Problem: among 11 crystals that contain palladium, find one with a bulk modulus within 5.0 GPa of 156.6 GPa. Method: MACE-MPA-0, in MACE 0.3.16, calculating one candidate after another. For each candidate, the volume per atom is available from earlier calculations, as listed here.

```
candidate	structure	volume per atom (Å³)
Ni12Pd2Pt	C2/m	12.0
CoPd5C2	C2	12.9
PdPtS2	P2/m	19.2
NiPdSi2	P2_1/m	13.4
Y3Al3Ni2Pd	P-6	19.1
NiPd3Ge4	Cc	15.8
Ni5Pd	P-3m1	11.8
CuPdSn8	C222	24.6
PdPt3Te3Se5	R3	21.8
Fe4Ni3PdB8	Cm	8.2
MnFe2Ni6Pd3	Pmm2	12.6
```

Among crystals that contain palladium, a larger volume per atom mostly goes with a lower bulk modulus, according to earlier results. This helps us choose the next candidate.

Starting with Y3Al3Ni2Pd, we find a bulk modulus of 78.8 GPa.

The result is below the target. The next candidate should have a smaller volume per atom, so we take MnFe2Ni6Pd3 (12.6 Å³) and obtain 177.7 GPa.

From a straight line through the last two results we estimate a volume per atom of 14.0 Å³. The nearest candidate left is NiPdSi2, with 13.4 Å³, giving 158.5 GPa.

This is the crystal we were looking for, so the search ends after three runs.